We seek the pressure at which B6PN5 (R32) has a lattice parameter a of 4.5585 Å, to within 0.0008 Å, and we use GFN1-xTB in tblite 0.8.0 to find it. We can run the calculation only at 0, 1, 2 and 4 GPa.

A first calculation at 0 GPa returns 4.5663 Å. The value so far is too high. Since pressure usually shortens the lattice parameters, the next run moves to 1 GPa, which gives 4.5619 Å. A straight line through the two latest runs meets the target near 1.8 GPa. The closest setting on offer is 2 GPa. It returns 4.5580 Å. With this value inside the tolerance, the search stops. It takes three runs in all.